Finding the biaxial strain in the (001) plane that gives PbSe (rock salt) a chosen mean nearest-neighbour distance

The task is to find the biaxial strain in the (001) plane at which PbSe (rock salt) has a mean nearest-neighbour distance of 3.071 Å, within 0.001 Å. The calculations are carried out with r2SCAN in GPAW 26.7.0. The runs are restricted to 0, +0.75, +1.5 and +2.25 %, and no other settings can be used.

A first run at 0 % yields 3.085 Å. At the extreme setting the value is too high. With no setting further out to try, the search has to continue on the opposite side, and +0.75 % is the next candidate. Its result is 3.080 Å.

A straight line through the last two runs reaches the target at about +2.10 %. The nearest available setting is +2.25 %, which gives 3.071 Å. This is within the tolerance, so the search stops here.